The task is to find the share of Sc replaced by Al at which ScN (rock salt) has a Debye temperature of 1176 K, to within 10 K. Calculations with PBE, run in Quantum ESPRESSO 7.5, are used for this. Only the settings 25, 50, 75 and 100 % can be computed.

Starting at 75 %, the calculation gives 1048 K. This is too low. One run does not show which direction to take, so a second run is made at 25 %, giving 916 K. The value moved away from the target, so the direction is reversed. At 100 % the result is 1171 K. This meets the target of 1176 K within the tolerance. The search is complete.

The following table gives the runs in the sequence in which they were carried out.

```
share replaced (%)  elastic Debye temperature (K)
75                                           1048
25                                            916
100                                          1171
```